At what biaxial strain in the (0001) plane is the volume per atom of Pb4Te2SeS (R3m) equal to 29.825 Å³, within 0.040 Å³? LDA calculations in Quantum ESPRESSO give the answer. Calculations can be done at 0, +1, +2 and +3 % and at no other setting.

At 0 % the result is 29.094 Å³.

The current value is too low. It is known that stretching a crystal usually gives it more volume. This points to +2 %, and the run there gives 29.579 Å³.

The last two results, joined by a straight line, hit the target at about +3.0 %. A run at +3 %, the nearest setting, gives 29.806 Å³.

This meets the target of 29.825 Å³: +3 % gives 29.806 Å³.